Among 12 films with (0001) faces, the one with a work function of 4.22 eV, within 0.06 eV, is sought. The work function is calculated with r2SCAN in VASP for one candidate at a time. Values of mean nearest-neighbour distance from earlier calculations are given for each candidate in the following table.

```
candidate       crystal structure                     film  mean nearest-neighbour distance (Å)
Zr3N2(0001)                  R-3c                    5.2 Å                                2.103
LiSc(0001)                      –  10 Å, Sc at the surface                                3.053
Zr(0001)                   P6/mmm                   14.5 Å                                2.988
WMo2(0001)              CdI2 type                    5.4 Å                                2.532
Ga2InAu2(0001)           P6_3/mmc                   19.3 Å                                2.641
In(0001)                      hcp                   13.2 Å                                3.273
V3S4(0001)                 P6_3/m                    4.8 Å                                2.260
Ti(0001)                      hcp                   16.2 Å                                2.790
Sb(0001)                     R-3m                   18.4 Å                                2.929
La(0001)                      hcp                    8.9 Å                                3.712
Hf(0001)                      hcp                    7.5 Å                                3.043
Ni3S2(0001)                   R32                    9.3 Å                                2.209
```

Earlier results for films with (0001) faces show that those with a larger mean nearest-neighbour distance mostly have a smaller work function. This is used to guide the choice of candidates.

As the first candidate, La(0001) is calculated, and its work function comes out as 3.14 eV.

The last result falls short of the target. A candidate with a smaller mean nearest-neighbour distance is therefore calculated: Sb(0001) (2.929 Å), which yields 4.25 eV.

The target is thereby met within the tolerance, and this crystal is taken as the one looked for.